One of 10 films with (100) faces is wanted whose ionisation energy is 4.511 eV within 0.100 eV. The ionisation energy comes from PBE+D3 runs in CP2K 2026.2, one crystal per run. Structures were relaxed beforehand with PBE.

The band gap of each candidate is known from earlier calculations:

```
candidate,crystal structure,film,band gap (eV)
CaH2(100),Pnma,14.8 Å,3.2
GeO2(100),Pbcn,6.6 Å,1.8
SnCO4(100),I-4,4.8 Å,1.8
Mg5CdO6(100),C2/m,13.9 Å,1.0
Mg3Zn2O5(100),C2/m,8.7 Å,0.0
InHO2(100),Pmn2_1,13.3 Å,1.5
MgSnO2(100),P4/nmm,6.2 Å,1.8
CuAgAs2S2(100),Pmn2_1,5.8 Å,1.1
Na2BiSbO4(100),C2,11.8 Å,1.6
SnSiO4(100),P-42_1m,6.8 Å,1.9
```

Earlier results for films with (100) faces show that those with a larger band gap mostly have a higher ionisation energy. This guides the choice of candidates.

The calculation for SnCO4(100), the first candidate, yields 7.810 eV. Since that is too high, Mg3Zn2O5(100), with a smaller band gap of 0.0 eV, is next. Result: 4.243 eV. Since that is too low, Mg5CdO6(100), with a larger band gap of 1.0 eV, is next. Result: 4.537 eV. This crystal is the one sought, and the search ends here.